Calculations in VASP 6.6.1 with mBJ give the band gap of one candidate at a time. The search covers 11 crystals of three elements. The target is 11.2 eV, within 0.2 eV. The structures were relaxed beforehand with PBEsol, a different method.

Each candidate comes with a known mean atomic mass:

```
candidate  structure  mean atomic mass (u)
Si2As2O       Cmc2_1                    44
KRhO2           R-3m                    44
Na5Li3F8      I4/mmm                    18
AlGa2P3         Imm2                    43
ScAlO3           R3c                    24
GaAlSb2        P-4m2                    85
Mg2SiS4       spinel                    29
ScGaN2         P-4m2                    36
Ba2TeSe       P4/mmm                   120
Zn2TeS          P3m1                    73
TaInO4          P2/c                    60
```

We can use a trend here. Earlier results for crystals of three elements show that the band gap is mostly smaller where the mean atomic mass is higher. This points to the next candidate.

Candidate one is KRhO2. Its calculated band gap is 2.5 eV. The value is below the target. Next is Na5Li3F8, with a lower mean atomic mass of 18 u. It gives 11.1 eV. It meets the tolerance. This crystal is the answer, found after two runs.